At what biaxial strain in the (111) plane does the band gap of MgO (rock salt) reach 4.16 eV, to within 0.05 eV? Calculations with LDA in SIESTA 5.4.2 answer the question. Only certain settings are open to the calculations here, namely 0, +1.5, +3 and +4.5 %.

At 0 %, the starting point, the result is 4.82 eV.

The search began at an extreme setting, and the result came out too high. That leaves settings on one side only. Trying +3 % next gives 4.13 eV. The result is within the tolerance, so the search finishes after two runs.